## A search for a target in-plane stress of Sn4PbS5 (I4/mmm) by adjusting the biaxial strain in the (001) plane

The aim is to find the biaxial strain in the (001) plane at which the in-plane stress of Sn4PbS5 (I4/mmm) reaches -1.21 GPa, within 0.20 GPa. Calculations with r2SCAN in VASP are used to answer this. At settings other than -1.5, -0.75, +0.75 and +1.5 %, no runs could be done.

A first run at +1.5 % results in 2.16 GPa. Up to this point the value was too high. It is known that more stretching needs more tensile stress, so the search moved to -0.75 % and obtained -1.24 GPa. This meets the target within the tolerance, which ended the search. By interpolation between the runs, exactly -1.21 GPa corresponds to about -0.730 %.